Calculations with SevenNet-0+D3(BJ) in SevenNet 0.13.0 were run on one candidate at a time to find which of 9 crystals of space group Cmmm that contain oxygen had a mean nearest-neighbour distance of 1.93 Å, within 0.02 Å.

The candidates and their known mean atomic mass were as follows.

```
candidate	mean atomic mass (u)
LiLa4AgO8	57.0
HfSnO4	60.2
SrCaZr2O6	40.6
HfTi2Pb3O9	69.3
Si3SnO8	27.6
LiLa4AuO8	63.4
Sr2I2O	89.0
SiGeO4	27.5
ZrGeO4	38.0
```

In earlier results for crystals of space group Cmmm that contain oxygen, a larger mean nearest-neighbour distance was mostly found where the mean atomic mass was higher. This trend guided the search.

The first candidate was Si3SnO8, with a mean nearest-neighbour distance of 1.81 Å. Since the last result fell short of the target, ZrGeO4 was tried next, as its mean atomic mass of 38.0 u was higher. It gave 1.94 Å. ZrGeO4 reached the target of 1.93 Å with a result of 1.94 Å.